Screening of crystals with the Heusler structure that contain osmium for a target density

Among 9 crystals with the Heusler structure that contain osmium, a crystal with a density of 16.5 g/cm³ (tolerance 0.2 g/cm³) was sought. Each candidate was calculated in turn with PBEsol in GPAW.

Known values of the mean atomic mass for the candidates are tabulated below.

```
candidate	mean atomic mass (u)
TaAlOs2	147.1
Al2RhOs	86.8
Ta2OsMo	162.0
Ta2OsW	184.0
Ta2VOs	150.8
Ni2OsSi	83.9
VAlOs2	114.6
NbAlOs2	125.1
AlOs2Mo	125.8
```

Among crystals with the Heusler structure that contain osmium, earlier data showed mean atomic mass and density mostly rising together: a higher mean atomic mass usually meant a higher density. Candidates were picked accordingly.

The search started with VAlOs2, which gave 14.2 g/cm³. Too low. The next candidate, TaAlOs2, had a higher mean atomic mass (147.1 u) and gave 16.6 g/cm³. This crystal matched the requirement, and the search ended after two runs.